The question addressed was at what pressure the density of Ni2PtSi3Ge3 (Amm2) would be 8.56 g/cm³, with a tolerance of 0.05 g/cm³. It was answered by a series of r2SCAN calculations in VASP. Only the settings 0, 4, 8, 12 and 16 GPa were accessible to the calculations.

A first calculation was carried out at 0 GPa and gave 7.57 g/cm³. The current value was too low, and because pressure raises the density, the search turned to the side this implied. At 4 GPa the result was 7.87 g/cm³. A linear estimate put the target at approximately 13.2 GPa. The closest setting that could be used was 12 GPa, where the result was 8.34 g/cm³. From a linear estimate based on the last two runs, the target was expected at about 15.7 GPa. The next run, at 16 GPa, gave 8.54 g/cm³. This met the target of 8.56 g/cm³ within the tolerance, and no further runs were made.